Screening of crystals that contain arsenic by minimum optical phonon frequency

Which of 12 crystals that contain arsenic has a minimum optical phonon frequency of 51.26 cm⁻¹, within 4.00 cm⁻¹? The minimum optical phonon frequency is calculated for one candidate at a time, with LDA in Quantum ESPRESSO. The bulk modulus of each candidate is known from earlier calculations. The table below lists them.

```
candidate,structure,bulk modulus (GPa)
MgBe2As2,P-3m1,85.24
Al4AsP3,R3m,86.17
In3AsP2,I-4m2,67.64
Al3AsP2,P3m1,84.92
Al3As2P,Imm2,80.26
Al2AsP,I-42d,82.69
ScNiAs,half-Heusler,140.60
Al2AsP,R-3m,101.13
Al3As2P,I-4m2,80.27
Al4Sb3As,P3m1,59.89
Ba2AsCl,R-3m,32.84
In3As2P,I-4m2,63.72
```

Guide for this search: among crystals that contain arsenic, those with a higher bulk modulus mostly have a higher minimum optical phonon frequency. This comes from earlier results.

The first candidate is Al2AsP (I-42d). Its minimum optical phonon frequency comes out as 107.09 cm⁻¹. That is too high. Next comes a crystal with a lower bulk modulus: Al4Sb3As, at 59.89 GPa. It gives 40.57 cm⁻¹. Drawing a straight line through the last two results gives a bulk modulus of about 63.55 GPa. In3As2P, at 63.72 GPa, is the nearest candidate left. Its result is 49.36 cm⁻¹. This is the crystal the search was for. The search ends.